Calculations with PBEsol in Quantum ESPRESSO, done for one candidate at a time, are used to find which of 8 films that contain chlorine has an ionisation energy of 5.5 eV, within 0.1 eV. The table below lists the band gap of each candidate, taken from earlier calculations.

| candidate | crystal structure | film | band gap (eV) |
|---|---|---|---|
| CaCl2(111) | fluorite | 11.5 Å | 5.02 |
| BiSeCl(001) | Pnma | 11.2 Å | 1.65 |
| ZnCl2(010) | Pna2_1 | 7.8 Å | 3.72 |
| Ca2ClF3(010) | – | 7 Å, Cl at the surface | 6.01 |
| Cu5Cl3F2(110) | – | 9 Å, F at the surface | 0.70 |
| NaAgCl2(110) | P4/mmm | 8.3 Å | 1.36 |
| InAgCl2(001) | – | 9 Å, Ag at the surface | 1.99 |
| K2SCl2O5(010) | – | 11 Å, S at the surface | 3.46 |

Earlier results for films that contain chlorine show that those with a larger band gap mostly also have a higher ionisation energy. This guides the choice of candidates.

1. First comes Cu5Cl3F2(110), whose ionisation energy comes out as 4.8 eV.
2. For InAgCl2(001), chosen for its larger band gap of 1.99 eV after a result that was too low, the calculation gives 6.0 eV.
3. From a linear estimate through the last two results, the target lies near a band gap of 1.45 eV. The closest remaining candidate is NaAgCl2(110), at 1.36 eV, which gives 5.1 eV.
4. Linear estimate from the last two results: a band gap of about 1.64 eV. Nearest among those left is BiSeCl(001) with 1.65 eV. Its result is 6.0 eV.

For a target of 5.5 eV, the expected band gap range is 1.36 eV to 1.65 eV, given the results so far and the rule that steered the search. Among the candidates not yet tried, none lies in it. The closest computed value is 5.1 eV, belonging to NaAgCl2(110).